This section concerns the biaxial strain in the (0001) plane needed for the density of VGaC2 (P3m1) to reach 5.01 g/cm³, within a tolerance of 0.01 g/cm³. I ran PBEsol calculations in GPAW 26.7.0 at successive settings. Calculations can be carried out only at the following settings: 0, +1.2, +2.4 and +3.6 %.

The initial calculation at 0 % resulted in 5.09 g/cm³.

It is known that stretching a crystal usually lowers its density. As my value so far was too high, I moved to +2.4 %, where the calculation gave 5.02 g/cm³. The result agrees with the target within the tolerance, and the search was complete after two runs.